Selection of a crystal with a given mean nearest-neighbour distance from crystals of three elements

Which of 14 crystals of three elements has a mean nearest-neighbour distance of 2.457 Å, within 0.050 Å? The mean nearest-neighbour distance is calculated with PBE in the unnamed plane-wave code, one candidate at a time.

Known values of the mean atomic mass are given for all candidates in the following table.

```
candidate  structure  mean atomic mass (u)
Ga3As2P         P3m1                 65.00
GaPO4            I-4                 27.45
InCuF4          Cmmm                 42.39
ZnGa2Se4         I-4                 74.39
YZr2V           P3m1                 80.57
Y2Al8Co       P4/mmm                 41.15
DyMnSi          Pnma                 81.84
TiCoO3           R-3                 30.96
ZrTa2N3       I4/mmm                 82.52
Ga2BiSb         P4mm                117.55
Al2HgS4        P-42m                 54.68
RbTe2O6        Fd-3m                 48.52
AlHO2         Pmn2_1                 15.00
Cu3IBr2        P-3m1                 79.56
```

Earlier results for crystals of three elements show that a higher mean atomic mass mostly goes with a larger mean nearest-neighbour distance. This is used to guide the choice of candidates.

1. For Al2HgS4, the first candidate, a mean nearest-neighbour distance of 2.331 Å is calculated.
2. Too low a value calls for a higher mean atomic mass, and Ga3As2P, with 65.00 u, is calculated next, yielding 2.434 Å.

The target, 2.457 Å, is met by this crystal, which is therefore the one sought.